## Search over biaxial strain in the (001) plane for a target mean nearest-neighbour distance of ZrNb2Pb3O9 (P4/mmm)

At which biaxial strain in the (001) plane does the mean nearest-neighbour distance of ZrNb2Pb3O9 (P4/mmm) come to 2.1805 Å? The tolerance is 0.0020 Å. Runs are done with r2SCAN in VASP 6.6.1. The available settings are -2, -1, 0, +1 and +2 %. No others can be run.

Starting point: +2 %. Result: 2.2173 Å. The result is too high. From physics, stretching a crystal usually moves its atoms apart. That points to 0 % as the next setting. 0 % gives 2.2034 Å. The last step went the right way but not far enough. The next run is at −1 %. It gives 2.1942 Å. By a straight line through the last two results, the target lies near −2.5 %. −2 % is the closest setting available. It yields 2.1802 Å. This is close enough. The search is complete after four runs.